Selecting one of the crystals that contain zirconium by its mean nearest-neighbour distance

The target is a mean nearest-neighbour distance of 2.594 Å with a tolerance of 0.020 Å, among 12 crystals that contain zirconium. Calculations use optB88-vdW in SIESTA 5.4.2, one candidate at a time.

The mean atomic mass of each candidate is already known:

```
candidate,mean atomic mass (u)
ZrNbGe2O6 (Pmm2),42.5
Zr2TeS3 (P3m1),67.7
BaNaZrTaO6 (F-43m),52.8
ZrSnS4 (Imma),56.4
Zr2HfMoC2N2 (Pm),63.6
ZrTi2NbSi4 (Cmmm),49.0
ZrTiCl6 (P-31m),44.0
Zr2Ni (I4/mcm),80.4
ZrNbN2 (P-6m2),53.0
ZrHf2SnO8 (Cm),57.9
Zr2FeNi3 (R-3m),69.1
ZrSiO4 (F-43m),30.6
```

The choice follows a trend from earlier results for crystals that contain zirconium: where the mean atomic mass is higher, the mean nearest-neighbour distance is mostly larger as well.

1. The search starts with ZrHf2SnO8, which yields 2.071 Å.
2. This is too low, so the next candidate has a higher mean atomic mass: Zr2Ni, at 80.4 u. It gives 2.701 Å.
3. The value is too high. Moving to a lower mean atomic mass, we take Zr2FeNi3, whose mean atomic mass is 69.1 u, and obtain 2.587 Å.

With this result, the crystal fits the target of 2.594 Å, and no further candidates are needed. The search took three runs.